The aim here is to find the biaxial strain in the (0001) plane at which W2Mo2SeS7 (P3m1) has a band gap of 1.250 eV, within 0.005 eV. The calculations use GFN1-xTB in tblite 0.8.0. Keep in mind that results exist only at -1.5, -1, -0.5 and 0 %.

At −0.5 %, the first result is 1.161 eV. The target is higher than that, but one point isn't enough to know which way to go. A run at −1.5 % gives 1.260 eV.

Since the target falls between the values at −1.5 % and −0.5 %, we try −1 %, which lies between the two, and get 1.247 eV. That is within the tolerance, so the search stops here.

Here are all the runs described above, in the order they were made.

```
strain (%)  band gap (eV)
−0.5                1.161
−1.5                1.260
−1                  1.247
```